Searching among crystals of three elements for a given band gap

Which of 11 crystals of three elements reaches a band gap of 1.060 eV, within 0.200 eV, is settled by calculation. With r2SCAN in VASP, the candidates are treated one at a time. A word on the structures: they were relaxed with PBE before the calculations reported here.

The table below gives the mean atomic mass of each candidate, which is known beforehand.

<table>
<tr><th>candidate</th><th>mean atomic mass (u)</th></tr>
<tr><td>In2Ge2O7 (C2/m)</td><td>44.26</td></tr>
<tr><td>Ba2SbI (P4/mmm)</td><td>130.83</td></tr>
<tr><td>Li18Si3Pb5 (P3m1)</td><td>47.89</td></tr>
<tr><td>Al4As3N (I-42m)</td><td>43.34</td></tr>
<tr><td>Al3BN4 (P3m1)</td><td>18.47</td></tr>
<tr><td>FePtB2 (Amm2)</td><td>68.14</td></tr>
<tr><td>Zn2TeSe (P-6m2)</td><td>84.33</td></tr>
<tr><td>MgHf2O5 (Cmcm)</td><td>57.66</td></tr>
<tr><td>Fe2PdPt (P4mm)</td><td>103.30</td></tr>
<tr><td>Rb3NbO8 (I-42m)</td><td>39.78</td></tr>
<tr><td>NbAsO5 (Cc)</td><td>35.40</td></tr>
</table>

Among crystals of three elements, a higher mean atomic mass has mostly gone together with a smaller band gap in earlier results, and the search makes use of this.

For Fe2PdPt, the first candidate, the calculation gives a band gap of 0.000 eV. To bring the value up, we move to a lower mean atomic mass and take FePtB2, at 68.14 u. The calculation gives 0.000 eV. Too low. Following the rule of thumb, we choose Li18Si3Pb5, whose mean atomic mass of 47.89 u is lower, and find 0.000 eV. The result lies below the target. We therefore turn to a crystal with a lower mean atomic mass, namely NbAsO5 (35.40 u), and obtain 2.364 eV. A straight line through the last two points meets the target at a mean atomic mass of about 42.29 u. The nearest candidate left, Al4As3N with 43.34 u, gives 1.089 eV. This crystal is therefore the one we were looking for.